# Locating a desired net spin moment per atom among crystals of space group P4/mmm that contain nickel

Using PBE in the unnamed code, the net spin moment per atom was computed candidate by candidate to find, among 11 crystals of space group P4/mmm that contain nickel, one at 2.130 μB within 0.080 μB. The following table lists the candidates together with their mean nearest-neighbour distance, taken from earlier calculations.

\begin{tabular}{lr}
\hline
candidate & mean nearest-neighbour distance (Å) \\
\hline
Fe3Co2Ni & 2.46 \\
Mn2NiPd & 2.59 \\
MnNi3 & 2.49 \\
MnNi6Pt & 2.53 \\
NiPt2Ru & 2.65 \\
CoNi6Pt & 2.49 \\
Ni3Pd & 2.53 \\
Mn3Co2Ni & 2.49 \\
Fe2NiRu & 2.51 \\
Fe7Co4Ni3 & 2.47 \\
CoNi6Pd & 2.49 \\
\hline
\end{tabular}

Previous results on crystals of space group P4/mmm that contain nickel showed the mean nearest-neighbour distance and the net spin moment per atom mostly moving in opposite directions, those with a larger mean nearest-neighbour distance having a smaller net spin moment per atom. This guided the search.

1. We began with Mn2NiPd, which gave 0.000 μB.
2. Since the value fell short of the target, the next candidate was chosen with a smaller mean nearest-neighbour distance. The calculation for Fe3Co2Ni (2.46 Å) yielded 2.103 μB.

This crystal was accordingly the one sought, and no further candidates were examined after two runs.